## Following the lattice parameter a of Ca2TaAlO6 (I4/m) as the pressure changes, up to the target value

Here the task is to find which pressure gives Ca2TaAlO6 (I4/m) a lattice parameter a of 5.2612 Å, within 0.0070 Å, and LDA calculations in VASP 6.6.1 do the work. We're limited here, because the only settings available for a run are 0, 4, 8, 12 and 16 GPa.

Beginning at 0 GPa, the result is 5.3020 Å. What we have so far is too high. Physics helps here: pressure usually shortens the lattice parameters. Following that, the next setting is 4 GPa, and it gives 5.2629 Å. So we have hit the target of 5.2612 Å within the tolerance, and it took two runs in total.